Task: tune the biaxial strain in the (11-20) plane until Zn3SeS2 (P3m1) has a mean nearest-neighbour distance of 2.333 Å, within 0.003 Å. All runs are PET-MAD-S 1.6 in UPET. The available settings are limited to -2.4, -1.2, 0, +1.2 and +2.4 %, and the answer must be sought among these.

At 0 % the first run comes out at 2.351 Å.

-2.4 % is the next setting to try, since the current value is too high and stretching a crystal usually moves its atoms apart. It comes out at 2.320 Å.

The linear estimate says about -1.4 %. We ran the nearest available setting, -1.2 %, and got 2.335 Å.

That is within the tolerance, so the search stops here after three runs.